We want the strain along [100] under uniaxial stress at which SiGeN2O (Cm) has a volume per atom of 12.961 Å³, within 0.006 Å³. To find it, runs are made with PBE in VASP. A run may be requested at -1.5, -1, -0.5 and 0 %, but not at any other setting.

The first run, at 0 %, gives 13.090 Å³. The current value is too high. It is known that stretching a crystal usually gives it more volume, so the appropriate next step is -1 %, for which the value is 13.003 Å³. From the last two runs, a linear estimate places the target near -1.48 %. The run at -1.5 %, the nearest available, yields 12.960 Å³. This is within the tolerance of the target, and the search is complete.